Selecting from copper-doped crystals by substitution energy

Candidates from 12 copper-doped crystals are calculated one by one with PBEsol in Quantum ESPRESSO until one has a substitution energy of 0.916 eV within 0.050 eV.

Previously calculated distances to the site's neighbours of the candidates are given in the table below.

| candidate | crystal structure | defect | mean distance to neighbours (Å) |
|---|---|---|---|
| AlAgS2 | I-42d | Cu-doped, cell of 32 atoms | 2.333 |
| BaPd2 | cubic Laves | Cu-doped, cell of 24 atoms | 2.721 |
| Na3AgO | Pm-3m | Cu-doped, cell of 35 atoms | 3.236 |
| NbAl2Ru | I-4m2 | Cu-doped, cell of 32 atoms | 2.759 |
| Mg3ZnO4 | Pm-3m | Cu-doped, cell of 32 atoms | 2.122 |
| LaInAu | P-62m | Cu-doped, cell of 27 atoms | 2.917 |
| BeCo | CsCl type | Cu-doped, cell of 32 atoms | 2.296 |
| LiMnPO4 | I-4 | Cu-doped, cell of 35 atoms | 2.026 |
| Ti3Au | Pm-3n | Cu-doped, cell of 32 atoms | 2.787 |
| MgZnCdO3 | P3m1 | Cu-doped, −1% biaxial strain in the (0001) plane, cell of 24 atoms | 2.135 |
| MgZnO2 | P4/mmm | Cu-doped, −1.5% biaxial strain in the (001) plane, cell of 32 atoms | 2.116 |
| Ir | fcc | Cu-doped, cell of 27 atoms | 2.706 |

Previous results for copper-doped crystals link a larger distance to the site's neighbours mostly to a lower substitution energy, and the choice is based on this.

Cu-doped Ti3Au comes first and gives 1.367 eV.

The value exceeds the target, so Cu-doped LaInAu, with a larger distance to the site's neighbours of 2.917 Å, comes next and gives 0.955 eV.

This result is within tolerance of the target, so this is the crystal sought.